For In2O3 (Pbca), we search for the biaxial strain in the (001) plane that brings the mean nearest-neighbour distance to 2.098 Å within 0.002 Å. Each run is a PET-MAD-S 1.6 calculation in UPET 0.3.1. We can run the calculation at -3, -1.5, 0, +1.5 and +3 %, and at no other setting.

At 0 %, the first calculation gives 2.126 Å. The result so far is too high, and stretching a crystal usually moves its atoms apart. On that basis the search continues with -1.5 %, which returns 2.114 Å. Drawing a straight line through the last two results, we expect the target at about -3.5 %. The nearest setting we can use is -3 %, and it gives 2.098 Å. The result lies within the tolerance, which completes the search after three runs.

The table below lists all of the runs described above, in the order in which they were made.

```
strain (%)	mean nearest-neighbour distance (Å)
0	2.126
-1.5	2.114
-3	2.098
```